Calculations with LDA, run in SIESTA 5.4.2, are used here to find the biaxial strain in the (100) plane that brings the in-plane stress of MoO3 (Cmcm) to -1.756 GPa within 0.400 GPa. The search is confined to -1.6, -0.8, +0.8 and +1.6 %, as these are the only settings at which runs can be made.

Starting at +1.6 %, the calculation gives 3.322 GPa. The result so far is too high, and physics points the way: more stretching needs more tensile stress. Moving accordingly to -0.8 % gives -1.946 GPa. With that, the target of -1.756 GPa is met within the tolerance after two runs.